Calculations with PBEsol, done in the unnamed plane-wave code, are used to find the biaxial strain in the (0001) plane at which the strain normal to the plane of Mg2TeS (P3m1) comes to 2.112 %, within a tolerance of 0.200 %. For reference, the available settings are -2, -1, +1 and +2 %, and no others.

We begin at -1 %, which gives 1.069 %. It is known that a crystal that is stretched in a plane usually gets thinner across it. With the current value too low, the next setting to try is -2 %, which yields 2.063 %. The value is now close enough to 2.112 %, and the search ends after two runs.